# Control of the lattice parameter c of AlBiO3 (R3c) by the pressure

Which pressure gives AlBiO3 (R3c) a lattice parameter c of 13.21 Å, within 0.02 Å? Runs with PET-OMat-S in UPET settle the question. Calculations are available only at the following settings: 0, 2.5, 5 and 10 GPa.

The first run, at 0 GPa, gives 13.44 Å. It is known that pressure usually shortens the lattice parameters. As the value is too high, the search moves to 2.5 GPa and obtains 13.32 Å. The last two runs, joined by a straight line, meet the target at about 4.8 GPa. The run at 5 GPa, the nearest available, gives 13.22 Å. The target of 13.21 Å is thus met within the tolerance, and the search stops here.